We determine, through calculations with PBEsol in VASP, the biaxial strain in the (0001) plane at which the density of ZnBeS2 (R3m) equals 3.490 g/cm³ within 0.008 g/cm³. Runs were possible at -1.6, -0.8, 0, +0.8 and +1.6 % and at no other settings, which limits the question to these points.

We begin at 0 %, which yields 3.446 g/cm³.

The value so far was too low. Because stretching a crystal usually lowers its density, the next run used −0.8 %, which gave 3.487 g/cm³. This meets the target of 3.490 g/cm³ within the tolerance, and the search stops.